The goal is a minimum direct gap of 3.36 eV for ScInO3 (R32), within 0.02 eV, by adjusting the biaxial strain in the (0001) plane. The runs below were done with PBEsol in VASP 6.6.1. Only the following settings can be run: -4.5, -3, -1.5 and 0 %.

The first calculation is at 0 % and yields 3.08 eV.

At an end of the range, the first value was too low. There is nothing further out to try, so the search steps inward to -1.5 %, where the value is 3.24 eV.

From a straight line through the two most recent results, the target should be at about -2.6 %. The run at -3 %, as close as possible to that, gives 3.35 eV.

So -3 % does the job, giving 3.35 eV. That took three runs altogether.